Target: a mean nearest-neighbour distance of 2.03 Å, with a tolerance of 0.03 Å. Candidates: 15 crystals of space group P4/mmm. Each is calculated in turn with SevenNet-l3i5 in SevenNet.

Below, each candidate appears with its mean atomic mass, which is already known.

```
candidate   mean atomic mass (u)
LiHf2BiO6                  66.89
ReMoO6                     47.27
RbFeBr4                    76.82
MoSiGe                     65.55
Mg2ScTaO6                  37.05
La2In8Co                  114.12
Fe2CoPt                    91.43
Ba3Hf2TaO9                 72.93
Sr3Zr2SnO9                 47.20
Lu2MgTiO6                  51.81
Cr2CN                      32.50
CoRu2Sn                    94.95
Fe2Ni5Pt                   75.03
KLaRu2Se6                  85.40
Ba3CdP2O                   86.05
```

The choice is guided by earlier results for crystals of space group P4/mmm, where a higher mean atomic mass mostly went along with a larger mean nearest-neighbour distance.

Candidate one: CoRu2Sn. Result: 2.64 Å.

The last value is too high. A lower mean atomic mass points to Lu2MgTiO6, at 51.81 u, which gives 2.03 Å.

The result is close enough to 2.03 Å, so we have found the crystal we were after.